# Selection of crystals with the wurtzite structure with a given static permittivity

We search 10 crystals with the wurtzite structure for a static permittivity of 7.55, within 0.20, calculating one candidate at a time with PBEsol in VASP.

Earlier calculations give the band gap for every candidate, as shown in the following table.

```
candidate  band gap (eV)
AlN                  4.1
LiBr                 4.8
LiF                  7.6
BeO                  7.5
GeC                  2.3
BeSe                 3.1
GaN                  1.9
LiI                  4.3
LiCl                 5.8
MgS                  3.3
```

Since earlier results for crystals with the wurtzite structure mostly pair a larger band gap with a lower static permittivity, the candidates are chosen accordingly.

The search begins with BeO. Its static permittivity is 7.09. This lies below the target. With its smaller band gap of 5.8 eV, LiCl is calculated next and gives 4.57. Contrary to the rule of thumb, LiCl lies further from the target. The band gap alone does not decide the result, and the search goes on. Being below the target, this calls for a smaller band gap. MgS, at 3.3 eV, gives 6.74. A linear estimate from the last two results places the target near a band gap of 2.4 eV. The closest remaining candidate is GeC, at 2.3 eV, with 10.96. Joining the last two results by a straight line gives about 3.1 eV as the band gap for the target. BeSe, with 3.1 eV, is nearest among those left and gives 7.66. With a result inside the tolerance, this is the crystal sought, found after five runs.